# Among crystals that contain selenium, one crystal with the wanted minimum direct gap

Which of 12 crystals that contain selenium has a minimum direct gap of 0.90 eV, within 0.09 eV? The minimum direct gap is calculated with PW91 in GPAW 26.7.0, one candidate at a time. Relaxation of the crystal structures preceded these calculations and was carried out with LDA. The candidates are listed below together with their mean atomic mass, which is known beforehand.

| candidate | structure | mean atomic mass (u) |
|---|---|---|
| MgZnSe2 | R3m | 61.91 |
| Zn6TeSe5 | R3 | 76.23 |
| Cd4Te3Se | P-43m | 113.93 |
| In2Au2Se3S | C2 | 111.57 |
| FeSe2 | Pnnm | 71.26 |
| Mg3Cd4HgSe8 | Pm | 84.68 |
| Li2In2Se3S | C2 | 64.06 |
| ZnCdHgSe3 | Imm2 | 102.55 |
| CdPbSe2 | P3m1 | 119.39 |
| SiSe2O6 | P2_1/c | 31.34 |
| Cd6TeSe5 | R3 | 99.74 |
| Mg2SeS | R3m | 39.91 |

The choice of candidates is guided by a trend seen in earlier results for crystals that contain selenium, in which a higher mean atomic mass is mostly accompanied by a smaller minimum direct gap. The first calculation, for ZnCdHgSe3, yields 0.22 eV. The result falls short of the target, and the search turns to a lower mean atomic mass. The choice is Mg3Cd4HgSe8, at 84.68 u, which yields 0.88 eV. This is the crystal the search was meant to find, and it took two runs to reach it.